### The density of BiSbS3 (C2) and the biaxial strain in the (001) plane that delivers it

The question is simple: for which biaxial strain in the (001) plane does the density of BiSbS3 (C2) come to 5.519 g/cm³, within a margin of 0.010 g/cm³? Calculations with PBEsol in VASP supply the answer. The choice is limited, as the calculations can be carried out only at 0, +1, +2 and +3 %.

The opening run is made at +1 % and returns 5.722 g/cm³. At this point the value is too high. It is well established that stretching a crystal usually lowers its density, so +3 % is the sensible next step. It gives 5.524 g/cm³. That is within the tolerance, so the search stops here.